We look for the pressure that brings the density of NiGe (Pnma) to 8.330 g/cm³ (tolerance 0.030 g/cm³), calculating with PBE in VASP. The choice is limited to 0, 3, 6 and 9 GPa. Settings in between can't be run.

Run one is at 0 GPa and yields 7.938 g/cm³.

So far the result is too low. We know that pressure raises the density. That points to 3 GPa, which gives 8.109 g/cm³.

A linear estimate from the last two points puts the target near 6.9 GPa. We run the closest available setting, 6 GPa, and get 8.269 g/cm³.

That step went the right way but not far enough, so the next run is further on, at 9 GPa. It gives 8.418 g/cm³.

No available setting hits 8.330 g/cm³. It lies between the results of the neighbouring settings 6 GPa and 9 GPa, and both miss the tolerance. Closest is 6 GPa at 8.269 g/cm³. By linear interpolation, the target would be reached at about 7.2 GPa.